The aim is to find the pressure that brings the mean nearest-neighbour distance of CsScTl2F6 (I4/m) to 2.2414 Å, to within 0.0030 Å. Calculations use r2SCAN in VASP. Runs can only be done at 0, 2, 4 and 8 GPa.

A first run at 0 GPa returns 2.2614 Å.

The value so far is too high. Since pressure usually brings the atoms closer together, the next run uses 2 GPa, which gives 2.2409 Å. That is close enough to the target of 2.2414 Å, and the search stops here.